The goal is to find the thickness of a film with (100) faces that brings the mean nearest-neighbour distance of CoB (Pnma) to 1.925 Å, with a tolerance of 0.002 Å. Each run is a PBEsol calculation in GPAW 26.7.0. In this exercise, calculations are limited to 5.1, 7.6, 10.2 and 12.7 Å.

We start at 12.7 Å and get 1.937 Å.

With 7.6 Å, the next run gives 1.924 Å. This is the only direction left, because the first run used the last setting at one end of the range and its value was too high.

This lies within the tolerance of the target, so no further runs are needed.